The task is to find the thickness of a film with (110) faces at which FeCo (CsCl type) has a mean nearest-neighbour distance of 2.3812 Å, within 0.0030 Å. I use MACE-MPA-0 in MACE 0.3.16 for the calculations. I can only run the calculations at 4, 8, 12.1 and 16.1 Å, so the answer must be picked from these settings.

I begin with 12.1 Å, which yields 2.4394 Å. I am above the target and do not yet know in which direction to go. At 16.1 Å I get 2.4482 Å. That step moved away from the target, so I switch to the other side, at 8 Å. It gives 2.4305 Å. Still not far enough, although the direction is right. The run at 4 Å gives 2.3816 Å. This meets the target of 2.3812 Å within the tolerance, and the search stops.